## Minimum direct gap among films that contain indium

Task: among 13 films that contain indium, find one with a minimum direct gap of 1.417 eV, within 0.040 eV. Each candidate is calculated in turn with r2SCAN in VASP. The mean nearest-neighbour distance of every candidate is known from earlier calculations. Here they are.

```
candidate,crystal structure,film,mean nearest-neighbour distance (Å)
GaIn2Sb3(100),Imm2,6.8 Å,2.723
Al3InBAs5(11-20),R3m,3.9 Å,2.295
Al2GaIn2P5(11-20),R3m,8.0 Å,2.372
CuInS2(110),I-42d,3.9 Å,2.308
Al3GaIn2As3P3(010),Cm,12.1 Å,2.400
Ga3In2Sb5(100),Imm2,4.4 Å,2.654
AlGaInAs3(010),Imm2,4.1 Å,2.430
InSb(110),zinc blende,6.9 Å,2.835
Al2GaInSb2P2(010),Cm,8.3 Å,2.449
Ga2InP3(110),Cmc2_1,3.9 Å,2.318
YScInN3(010),Imm2,4.7 Å,2.253
In2O3(0001),R-3c,4.9 Å,2.031
Al2InSbAs2(100),Imm2,8.4 Å,2.507
```

Earlier results for films that contain indium help here. In these, the minimum direct gap is mostly smaller when the mean nearest-neighbour distance is larger.

First candidate: Ga2InP3(110). Result: 2.516 eV.

The result is above the target. We pick a crystal with a larger mean nearest-neighbour distance. This is InSb(110), at 2.835 Å. It gives 1.056 eV.

From the last two results, a straight line points to a mean nearest-neighbour distance near 2.707 Å. GaIn2Sb3(100) is nearest among the rest, at 2.723 Å. It gives 0.778 eV.

The result for GaIn2Sb3(100) moved away from the target. This goes against the rule of thumb. So the mean nearest-neighbour distance is not all that counts. The search goes on. Because the result is too low, we choose Al3GaIn2As3P3(010) next, whose mean nearest-neighbour distance of 2.400 Å is smaller. Its value is 1.822 eV.

Draw a straight line through the last two results. It meets the target at a mean nearest-neighbour distance of about 2.525 Å. So we try Al2InSbAs2(100), whose mean nearest-neighbour distance is 2.507 Å. It gives 1.420 eV.

The result meets 1.417 eV. This is the crystal we sought, found after five runs.